The task is to find the pressure at which the maximum zone-centre phonon frequency without LO shift of Co2SO (P-6m2) reaches 458.0 cm⁻¹, within 1.0 cm⁻¹. This is determined by calculations with PBEsol in VASP 6.6.1. Runs are limited to 0, 2.5, 5 and 10 GPa.

A first calculation at 0 GPa yields 429.6 cm⁻¹. Because the first run was made at an end setting and gave a value below the target, the search can continue on one side only. The next run uses 2.5 GPa and gives 437.8 cm⁻¹.

A straight line through the last two points meets the target at about 8.7 GPa, so the next run is at 10 GPa, the nearest available setting. It gives 458.3 cm⁻¹. This is within the tolerance, and the search ends.